We want to find, among 12 crystals that contain nitrogen, a crystal with a formation energy of -1.849 eV/atom, allowing 0.050 eV/atom either way. The formation energy is calculated for one candidate after another with r2SCAN+rVV10+SOC in the unnamed code. Earlier calculations give the mean nearest-neighbour distance for every candidate, as shown in the following table.

```
candidate  structure  mean nearest-neighbour distance (Å)
YSc2Ga2N5       Imm2                               2.1744
AlWN2           P3m1                               1.8909
Ti3C2N        I4/mmm                               2.1340
Zr3C2N        I4/mmm                               2.3206
TaNbN2           P-6                               2.0738
Ti4CN3        I4/mmm                               2.1037
WMoN2           P3m1                               1.9793
Hf3C2N        I4/mmm                               2.2840
YSc2In2N5       Imm2                               2.2814
YSc2Al2N5       Imm2                               2.1343
LaSc2N3        P-3m1                               2.3450
TaWN2           P3m1                               1.9617
```

A useful pattern from earlier results: among crystals that contain nitrogen, a larger mean nearest-neighbour distance mostly comes with a lower formation energy. We will use this as a guide. We start with AlWN2. The calculation gives -0.769 eV/atom. The result is above the target. Following the rule of thumb, we move to a larger mean nearest-neighbour distance and choose YSc2Al2N5 (2.1343 Å), which gives -1.684 eV/atom. If the mean nearest-neighbour distance and the result were linked by a straight line, the target would sit at about 2.1782 Å. We choose YSc2Ga2N5, whose mean nearest-neighbour distance of 2.1744 Å is closest, and get -1.288 eV/atom. Against our expectation, YSc2Ga2N5 gives a result further from the target. Clearly more than the mean nearest-neighbour distance matters here, and we carry on. To bring the value down toward the target, we try LaSc2N3, with a larger mean nearest-neighbour distance of 2.3450 Å. The result is -1.875 eV/atom. This lies within the tolerance, so the search ends with this crystal.